At which pressure does Y (hcp) have a density of 5.4 g/cm³? We accept a deviation of 0.1 g/cm³. The calculations use PET-MAD-S 1.6 in UPET 0.3.1. You can run the calculation at 0, 2, 4 and 8 GPa, but at no other setting.

Run 1 is at 2 GPa. We get 4.6 g/cm³. The current value is too low. Because pressure raises the density, the next setting is 4 GPa. This run gives 4.9 g/cm³. A linear estimate from the last two runs gives about 7.3 GPa. The nearest setting available is 8 GPa. There we get 5.3 g/cm³. This lies within the tolerance. The search took three runs.